Among 11 films with (10-10) faces we look for a crystal whose surface energy is 0.509 J/m² to within 0.100 J/m². Each candidate is calculated separately with PBEsol, using GPAW. The table below gives the mean nearest-neighbour distance of every candidate, taken from earlier calculations.

| candidate | crystal structure | film | mean nearest-neighbour distance (Å) |
|---|---|---|---|
| ZrHfC2(10-10) | R-3m | 4.7 Å | 2.15 |
| Ag2F(10-10) | CdI2 type | 10.2 Å | 2.36 |
| NbW2(10-10) | CdI2 type | 11.7 Å | 2.64 |
| Hf2TiC3(10-10) | P-3m1 | 8.3 Å | 2.13 |
| NbN(10-10) | NiAs type | 7.7 Å | 2.13 |
| ZnAl2(10-10) | CdI2 type | 7.3 Å | 2.66 |
| BaTaS3(10-10) | P6_3/mmc | 11.7 Å | 2.61 |
| AlInO3(10-10) | P6_3/mmc | 8.5 Å | 1.91 |
| Cd(10-10) | hcp | 7.6 Å | 2.93 |
| Ta2GaC(10-10) | P6_3/mmc | 8.0 Å | 2.28 |
| AlGa(10-10) | R-3m | 5.0 Å | 2.62 |

For films with (10-10) faces, earlier results suggest that a larger mean nearest-neighbour distance usually comes with a lower surface energy, so the choice follows that trend. The search begins with Hf2TiC3(10-10), and the result is 4.196 J/m². The result is above the target. The next candidate should have a larger mean nearest-neighbour distance, and Cd(10-10) (mean nearest-neighbour distance 2.93 Å) gives 0.551 J/m². This matches the target of 0.509 J/m² within the tolerance. The crystal sought has been found.